**Electron affinity across films with (11-20) faces: finding a crystal with a set value**

The task is to find, among 8 films with (11-20) faces, a crystal whose electron affinity is 4.577 eV within 0.040 eV. Each candidate is computed in turn with PBEsol in VASP 6.6.1. Before these calculations, all structures were relaxed with a different method, LDA. Before starting, we collect the band gap of each candidate from earlier calculations in a table.

| candidate | crystal structure | film | band gap (eV) |
|---|---|---|---|
| AlInSbAs(11-20) | P3m1 | 6.4 Å | 0.385 |
| AlGaInAs3(11-20) | P3m1 | 8.1 Å | 1.021 |
| Ba2PCl(11-20) | R-3m | 11.4 Å | 0.730 |
| GaInN2(11-20) | P3m1 | 10.0 Å | 0.775 |
| Zn3Cd2Se2S3(11-20) | R3m | 5.9 Å | 2.192 |
| Al2SbAs(11-20) | R3m | 14.6 Å | 0.409 |
| ScInCdO4(11-20) | R3m | 8.5 Å | 1.637 |
| Hg2TeSe(11-20) | P3m1 | 4.4 Å | 1.536 |

Since earlier results for films with (11-20) faces show that a larger band gap mostly comes with a smaller electron affinity, the band gap serves as a guide.

We begin with AlGaInAs3(11-20) and obtain 4.081 eV. As the value falls short of the target, the next candidate should have a smaller band gap. This is GaInN2(11-20), at 0.775 eV, which gives 4.568 eV. Since this crystal meets the target, the search is complete after two runs.